Ga6InSb7 (R3m): finding the strain along [11-20] under uniaxial stress that gives a chosen transverse strain

The task is to find the strain along [11-20] under uniaxial stress that gives Ga6InSb7 (R3m) a transverse strain of -0.49 %, to within 0.05 %. The transverse strain is calculated with r2SCAN in VASP. The settings open to calculation are -2, -1, +1 and +2 %.

At -2 %, the calculation yields 0.46 %.

The current value is too high. Since a crystal that is stretched in one direction usually shrinks across it, the setting should move accordingly. The next run uses -1 %. Its value is 0.23 %.

The last two runs define a straight line. It meets the target at roughly +2.1 %, so the next run is at +2 %. The value is -0.46 %.

This meets the target of -0.49 % within the tolerance. The search stops after three runs.